# Finding a target maximum zone-centre phonon frequency without LO shift within crystals that contain tantalum

Here 10 crystals that contain tantalum are searched for a maximum zone-centre phonon frequency without LO shift of 210.17 cm⁻¹, within 20.00 cm⁻¹. PET-OMat-S runs in UPET take them one after another. Each candidate comes with a known mean atomic mass, as follows:

| candidate | mean atomic mass (u) |
|---|---|
| ScTaSbP (P-6m2) | 94.7 |
| Ta6AlSiC4 (P-6m2) | 99.1 |
| TaVFe2 (P4/mmm) | 85.9 |
| ZrTa2Nb2N5 (R3m) | 70.9 |
| Ta2W3 (C2/m) | 182.7 |
| ZrTaMo2Si4 (Pmm2) | 72.1 |
| Li2TaAsO6 (P4/m) | 36.6 |
| Ta2Nb3N5 (P-6m2) | 71.1 |
| Li2ScTaRh4 (R-3m) | 81.4 |
| ScTaPd2Pb2 (R3m) | 142.2 |

The choice rests on earlier results for crystals that contain tantalum. There, the maximum zone-centre phonon frequency without LO shift is mostly lower where the mean atomic mass is higher. A first run on TaVFe2 returns a maximum zone-centre phonon frequency without LO shift of 289.86 cm⁻¹. Above target, so Ta6AlSiC4 is chosen for its higher mean atomic mass of 99.1 u. It yields 644.10 cm⁻¹. The rule of thumb fails for Ta6AlSiC4, whose result drifted from the target. More than mean atomic mass is at work. To bring the value down, the next candidate has a higher mean atomic mass: Ta2W3 (182.7 u). It returns 189.09 cm⁻¹. Too low. A crystal with a lower mean atomic mass comes next: ScTaPd2Pb2, at 142.2 u. It gives 198.16 cm⁻¹. That matches 210.17 cm⁻¹ within the tolerance, so this is the crystal.